The exercise asked at which strain along [0001] under uniaxial stress the minimum direct gap of CdZnS2 (R3m) reached 1.850 eV, within 0.004 eV. Calculations with r2SCAN in VASP were used to answer it. Only -2.4, -1.6, -0.8 and 0 % were open to calculation, so the answer had to be chosen from among these values.

We began at −2.4 % and obtained 1.895 eV. With the first run at the end of the available range and its result too high, every remaining candidate lay on one side. We took −0.8 % next and obtained 1.848 eV. With the result inside the tolerance around the target of 1.850 eV, the search finished after two runs.